## Screening of molybdenum-doped crystals that contain silicon for a target substitution energy

Which of 8 molybdenum-doped crystals that contain silicon has a substitution energy of 0.9 eV, within 0.1 eV, is determined by calculating the substitution energy for one candidate at a time with PET-MAD-S 1.6 in UPET. The table below lists the change in volume per atom of each candidate, taken from earlier calculations.

```
candidate	crystal structure	defect	change in volume (%)
ZrTiSi4	Amm2	Mo-doped, cell of 30 atoms	-0.32
Ta2NbSiC2	I4mm	Mo-doped, cell of 30 atoms	-0.60
V3Si	Pm-3n	Mo-doped, cell of 32 atoms	0.59
WSi2	I4/mmm	Mo-doped, cell of 27 atoms	-0.07
W2Si3Ge	Cmmm	Mo-doped, cell of 24 atoms	-0.07
TiSi	Cmmm	Mo-doped, cell of 32 atoms	-0.09
TiTaSi4	Amm2	Mo-doped, cell of 30 atoms	-0.11
WSiGe	I4mm	Mo-doped, cell of 27 atoms	-0.06
```

A trend is known from earlier results for molybdenum-doped crystals that contain silicon: a larger change in volume per atom mostly goes with a lower substitution energy. It is applied here to guide the choice. Calculation of the first candidate, Mo-doped WSiGe, yields −0.6 eV. As the last value lies below the target, Mo-doped ZrTiSi4, with a smaller change in volume per atom of −0.32 %, follows. It yields 1.1 eV. With the result too high, Mo-doped TiSi is calculated next, as its change in volume per atom of −0.09 % is larger. The value obtained is 1.0 eV. The crystal sought is thereby found, and no further candidates are examined.